Candidates come from a set of 10 crystals that contain iron, and PBEsol calculations in VASP give the c-axis product of resistivity and mean free path of each in turn until one reaches 17.4 ×10⁻¹⁶ Ω m², within 0.8 ×10⁻¹⁶ Ω m². The following table lists the volume per atom for each candidate, taken from earlier calculations.

<table>
<tr><th>candidate</th><th>structure</th><th>volume per atom (Å³)</th></tr>
<tr><td>BaFe2As2</td><td>I4/mmm</td><td>19.0</td></tr>
<tr><td>FeCo</td><td>P4/nmm</td><td>10.8</td></tr>
<tr><td>SrFe2Bi2</td><td>I4/mmm</td><td>23.3</td></tr>
<tr><td>TiFe</td><td>CsCl type</td><td>12.4</td></tr>
<tr><td>CaFe2As2</td><td>I4/mmm</td><td>15.8</td></tr>
<tr><td>SrFe2As2</td><td>I4/mmm</td><td>17.4</td></tr>
<tr><td>SrFe2P2</td><td>I4/mmm</td><td>15.9</td></tr>
<tr><td>CaFe2Sb2</td><td>I4/mmm</td><td>20.1</td></tr>
<tr><td>CrFe</td><td>P4/mmm</td><td>10.9</td></tr>
<tr><td>FeCoPt</td><td>P3m1</td><td>12.6</td></tr>
</table>

Earlier results for crystals that contain iron show that those with a larger volume per atom mostly have a larger c-axis product of resistivity and mean free path. This guides the choice of the next candidate. A calculation on FeCoPt opens the search and returns 11.1 ×10⁻¹⁶ Ω m². Since the value is too low, the next choice is CaFe2As2, with a larger volume per atom of 15.8 Å³. The calculation returns 13.7 ×10⁻¹⁶ Ω m². From a straight line through the two latest points, the target lies at a volume per atom of about 20.4 Å³. Among the rest, CaFe2Sb2 with 20.1 Å³ is closest. It returns 17.8 ×10⁻¹⁶ Ω m². With this result, the crystal matches the target, and the search finishes.